**Tuning the band gap of LiNbO3 (R3c) through the uniaxial strain along x**

Which uniaxial strain along x brings the band gap of LiNbO3 (R3c) to 3.45 eV, within 0.01 eV? PBE calculations in the unnamed plane-wave code give the answer. The only available settings are 0, +0.75, +1.5, +2.25 and +3 %.

At +1.5 %, the first run gives 3.52 eV.

This is above the target. With a single run the direction is unclear, so +3 % is tried next: 3.45 eV. That is close enough to the target of 3.45 eV, and the search stops after two runs.